**Searching crystals that contain zirconium for a target elastic constant C44**

The search asks which of 12 crystals that contain zirconium has an elastic constant C44 of 100 GPa, within 6 GPa. The elastic constant C44 is calculated with PET-OMAD-S in UPET, one candidate at a time. The table below shows the formation energy of every candidate, as known from earlier calculations.

<table>
<tr><th>candidate</th><th>formation energy (eV/atom)</th></tr>
<tr><td>ZrTaC2 (P4/mmm)</td><td>-0.8514</td></tr>
<tr><td>Zr3Pd5 (P4/mmm)</td><td>-0.7520</td></tr>
<tr><td>ZrHf3Al2C2 (P3m1)</td><td>-0.7264</td></tr>
<tr><td>Zr3CN (R3m)</td><td>-1.2224</td></tr>
<tr><td>ZrHfN2 (I4_1/amd)</td><td>-1.9606</td></tr>
<tr><td>Zr3Hf2C5 (R-3m)</td><td>-0.9637</td></tr>
<tr><td>ZrRu (CsCl type)</td><td>-0.6457</td></tr>
<tr><td>ZrGeC2 (P3m1)</td><td>0.2523</td></tr>
<tr><td>Zr3HfC3N (R3m)</td><td>-1.2538</td></tr>
<tr><td>ZrMoN2 (R-3m)</td><td>-1.1316</td></tr>
<tr><td>BaZrAg2Sb4 (P4mm)</td><td>-0.4764</td></tr>
<tr><td>ZrTe (WC type)</td><td>-0.9917</td></tr>
</table>

Among crystals that contain zirconium, earlier results indicate that a higher formation energy mostly goes with a lower elastic constant C44, so the search was steered by the formation energy of each candidate.

For ZrMoN2, the first crystal tried, the result is 202 GPa.

Since the value lies above the target, the search moves to a higher formation energy and takes BaZrAg2Sb4 (-0.4764 eV/atom), which yields 31 GPa.

From a straight line through the previous two points, the target should correspond to a formation energy of about -0.7408 eV/atom. The candidate nearest to this is Zr3Pd5, with -0.7520 eV/atom, which gives 47 GPa.

The value falls short, so ZrTe is calculated next, as its formation energy of -0.9917 eV/atom is lower. This gives 103 GPa.

This crystal is the one that was looked for, and the search stopped here.